We look for the pressure at which Ge (P6_3/mmc) has a density of 5.707 g/cm³. A deviation of up to 0.020 g/cm³ is accepted. Each run is a Tersoff calculation with LAMMPS. Only the settings 0, 1.5, 3 and 6 GPa are available for runs.

At 0 GPa, the first calculation gives 5.330 g/cm³. The search stands at a value that is too low. It is known that pressure raises the density. Following that, the next setting is 3 GPa. It gives 5.529 g/cm³. From a linear estimate, the target lies at about 5.7 GPa. We pick 6 GPa, the nearest available setting, and get 5.707 g/cm³. This value is close enough to the target of 5.707 g/cm³. The search took three runs.

The runs above are summed up in the next table. Rows follow the order of the runs.

| pressure (GPa) | density (g/cm³) |
|---|---|
| 0 | 5.330 |
| 3 | 5.529 |
| 6 | 5.707 |